**Tuning the mean nearest-neighbour distance of PtSn (NiAs type) by pressure**

We determine the pressure at which the mean nearest-neighbour distance of PtSn (NiAs type) reaches 2.718 Å, within 0.002 Å, using PET-OMAD-S calculations in UPET 0.3.1. Calculations are available only at 0, 2, 4 and 6 GPa.

The first run, at 4 GPa, gives 2.708 Å. It is known that pressure usually brings the atoms closer together. As the result was too low, the search moved to 0 GPa and obtained 2.730 Å. A straight line through the two most recent points meets the target near 2.2 GPa. The run at 2 GPa, the nearest possible setting, yields 2.718 Å. With this, the search for 2.718 Å is complete after three runs.